**Matching a required density within crystals that contain germanium**

For 12 crystals that contain germanium I look for a density of 4.92 g/cm³, allowing 0.10 g/cm³. The density is calculated in VASP with PBEsol, one candidate after another. Each candidate's mean atomic mass is given below. These values are known before the search starts.

| candidate | structure | mean atomic mass (u) |
|---|---|---|
| Ag2HgGeSe4 | C2 | 101 |
| SiGe | P-6m2 | 50 |
| SiGe2Sn | P-4m2 | 73 |
| RhGe | P2_13 | 88 |
| Ge2Sn | P6_3/mmc | 88 |
| GeSb2Te4 | P1 | 118 |
| Tl2GeSe4 | P4/mmm | 114 |
| CaGeS3 | cubic perovskite | 42 |
| SiGeS4 | Cmmm | 38 |
| Ga2GeO4 | P4/mmm | 39 |
| SiGe5 | I-4m2 | 65 |
| MgGeSb2 | P-4m2 | 85 |

The choice is guided by a trend seen earlier for crystals that contain germanium. Where the mean atomic mass is higher, the density is mostly higher as well.

Beginning with RhGe, I get 10.25 g/cm³. Too high. I therefore pick SiGeS4, whose mean atomic mass is lower at 38 u, and obtain 3.46 g/cm³. From the last two results, a straight line points to a mean atomic mass of about 49 u. I take SiGe, whose mean atomic mass of 50 u is the closest remaining, and get 3.94 g/cm³. On a straight line through the last two results the target lies at a mean atomic mass of about 74 u, so I go to SiGe2Sn, which comes nearest among the rest at 73 u. It yields 4.93 g/cm³. This crystal meets the target of 4.92 g/cm³, so the search ends here.